## Picking from crystals that contain titanium by formation energy

Target formation energy: -2.1360 eV/atom, within 0.0900 eV/atom. Candidates: 11 crystals that contain titanium. Calculated one by one, RPBE, VASP. Below is the mean nearest-neighbour distance for every candidate, taken from earlier calculations.

| candidate | mean nearest-neighbour distance (Å) |
|---|---|
| CaTiAl2O6 (I-42m) | 1.961 |
| Ti2NbAl5 (P4/mmm) | 2.806 |
| ZrTi2VSi2Ge2 (Pmm2) | 2.598 |
| SrTiAl2O6 (I-42m) | 1.989 |
| TiMoC (R3m) | 2.115 |
| ZrTi2VSi4 (Pmmm) | 2.605 |
| ZrHfTiN3 (P3m1) | 2.225 |
| Hf2TiNbN4 (I-4m2) | 2.219 |
| TiTaN (P3m1) | 2.143 |
| TiAl2PbO6 (I-42m) | 1.993 |
| BaTiAl2O6 (I-42m) | 1.983 |

Earlier results on crystals that contain titanium: mean nearest-neighbour distance and formation energy mostly rise together. A larger mean nearest-neighbour distance usually means a higher formation energy. This guides which candidate to try.

Run 1 is CaTiAl2O6. Its formation energy comes out at -2.6349 eV/atom. Too low a result points to a larger mean nearest-neighbour distance, and TiMoC, at 2.115 Å, is calculated next, yielding -0.4385 eV/atom. Linear estimate: mean nearest-neighbour distance near 1.996 Å. Nearest remaining candidate is TiAl2PbO6, at 1.993 Å. Got -2.1690 eV/atom. This is the crystal we were looking for. The search ends.